## The volume per atom of crystals of space group C2 and a search for a target value

This search covers 10 crystals of space group C2. The target volume per atom is 13.741 Å³, with a tolerance of 0.900 Å³. One candidate at a time is calculated with PBE, using VASP. The mean atomic mass of all candidates is already available. It is listed below.

| candidate | mean atomic mass (u) |
|---|---|
| RbAgBi2O4 | 84.4 |
| MgZn3Si2Sn2N8 | 39.1 |
| AlIn3Ag4Te8 | 114.0 |
| GaInTeSe | 97.8 |
| ScTaGe2Pb2 | 130.9 |
| BiSbTe3 | 142.7 |
| Al3As2PO12 | 25.2 |
| Li4TaSbO6 | 35.5 |
| Hf2Nb4B4C | 71.3 |
| ZrSnSe2S2 | 72.0 |

Earlier results for crystals of space group C2 help here. In them, mean atomic mass and volume per atom mostly increase together. The choice of candidate follows from this.

1. We start with MgZn3Si2Sn2N8. The calculation gives 12.209 Å³.
2. Since the result is too low, the next candidate has a higher mean atomic mass. It is Hf2Nb4B4C, whose mean atomic mass is 71.3 u. The calculation gives 13.565 Å³.

The value meets the target of 13.741 Å³. The search ends with this crystal.